I looked for a crystal among 15 crystals with the fluorite structure with a density of 12.06 g/cm³, within 0.40 g/cm³, calculating the density for one candidate at a time with PBE in VASP. The mean atomic mass of each candidate is already known and is listed in the following table.

\begin{tabular}{lr}
\hline
candidate & mean atomic mass (u) \\
\hline
WSi2 & 80.00 \\
CrH2 & 18.00 \\
SiGe2 & 57.78 \\
BeF2 & 15.67 \\
IrMo2 & 128.04 \\
IrO2 & 74.74 \\
NiAs2 & 69.51 \\
NiSi2 & 38.29 \\
CdF2 & 50.14 \\
PdO2 & 46.14 \\
RhMo2 & 98.27 \\
CoW2 & 142.20 \\
CoMo2 & 83.61 \\
TiAl2 & 33.94 \\
RuMo2 & 97.66 \\
\hline
\end{tabular}

Earlier results for crystals with the fluorite structure show that those with a higher mean atomic mass mostly have a higher density. I used this to guide the choice of the next candidate. For the first candidate, TiAl2, the calculation gives 2.83 g/cm³. Since the result falls short of the target, the next candidate has a higher mean atomic mass. I took IrMo2 (128.04 u) and obtained 11.66 g/cm³. That is within the tolerance of the target, and I stopped the search at this crystal.